At which thickness of a film with (10-10) faces does the electron affinity of MgO (P6_3/mmc) come to 2.248 eV, within 0.005 eV? We answer this with PBE calculations in Quantum ESPRESSO 7.5. The search is limited to the settings 9.1, 12.2, 15.2 and 18.3 Å.

At 12.2 Å, the first run yields 2.202 eV.

The value lies below the target. The direction is not yet known. So we try 15.2 Å, which gives 2.176 eV.

Wrong direction. The next run is at 9.1 Å, on the other side. It returns 2.248 eV.

This is close enough. The search is complete after three runs.